## Searching crystals of four elements for a given band gap

Here the search is over 11 crystals of four elements for a band gap of 2.35 eV, allowing 0.10 eV. The calculations are done one at a time with PBE in GPAW 26.7.0 with local orbitals. The atomic positions and cell shapes were taken from a prior PBEsol relaxation.

As a guide, the mean atomic mass of all candidates is listed here.

```
candidate	mean atomic mass (u)
GaBSbP3 (P3m1)	49.2
MnBe3AgAu3 (R3)	97.6
ZnBeCdTe3 (Cc)	94.9
Mg3ZnGe4Te12 (Pm)	98.0
TaPb2BiO6 (Amm2)	90.0
Li2TaNbO6 (R3)	38.4
GaIn3Sb2As2 (Pmm2)	100.9
LiAl4Ag3O8 (C2)	35.4
TaCu3As2I2 (Cmm2)	96.9
Zr2HfTiO8 (P-1)	44.7
MnBe3Au3Hg (R3)	109.2
```

Earlier results for crystals of four elements suggest that a higher mean atomic mass usually goes with a smaller band gap, and we use that to guide the choice.

1. The first candidate, Li2TaNbO6, gives 3.98 eV.
2. The value is above the target. A crystal with a higher mean atomic mass is needed, so I took TaPb2BiO6 (mean atomic mass of 90.0 u), and it gives 1.56 eV.
3. Since the result is too low, I moved to a crystal with a lower mean atomic mass, namely GaBSbP3 (49.2 u), which gives 0.00 eV.
4. For GaBSbP3 the result moved away from the target, which shows that the mean atomic mass alone is not a reliable guide. Since the result is too low, I moved to a crystal with a lower mean atomic mass, namely Zr2HfTiO8 (44.7 u), which gives 2.42 eV.

So this is the one, and the search ends after four runs.